## Finding the biaxial strain in the (0001) plane at which KAlSiO4 (P6_3) reaches a target mean nearest-neighbour distance

I search for the biaxial strain in the (0001) plane that brings the mean nearest-neighbour distance of KAlSiO4 (P6_3) to 1.8421 Å ± 0.0009 Å, calculating with PBEsol in VASP 6.6.1. The settings I can compute are limited to -2, -1, 0, +1 and +2 %.

The first run, at 0 %, gives 1.8318 Å.

The value so far is too low. Since stretching a crystal usually moves its atoms apart, I moved to +2 %, which gives 1.8415 Å. The value is close enough to 1.8421 Å, so I end the search after two runs.